The question addressed here is what shear strain between [11-20] and [1-100] gives GaSe (R3m) a band gap of 1.344 eV, to within 0.006 eV. Each step is a calculation with r2SCAN+D3(BJ), carried out in the unnamed code. The available settings are limited to 0, +1.5, +3 and +4.5 %.

The search begins at 0 %, which yields 1.463 eV. The first run used a setting at one end of the available range, and its value was too high. Only settings on one side therefore remain, and the next is +3 %, which gives 1.407 eV. That moved towards the target without reaching it. Going further, to +4.5 %, yields 1.345 eV. The value is accepted, being within the tolerance, and the search ends.